Task: tune the biaxial strain in the (001) plane until CaPd2As2 (I4/mmm) has a volume per atom of 19.080 Å³, within 0.020 Å³. All runs are PBEsol in VASP 6.6.1. The available settings are limited to 0, +1, +2 and +3 %, and the answer must be sought among these.

We started at +1 % and got 18.748 Å³.

The value so far is too low. Since stretching a crystal usually gives it more volume, the next run uses +3 %, which gives 19.082 Å³.

This falls within the tolerance of the target, and the search ends after two runs.

Interpolated between runs, exactly 19.080 Å³ would come at roughly +2.99 %.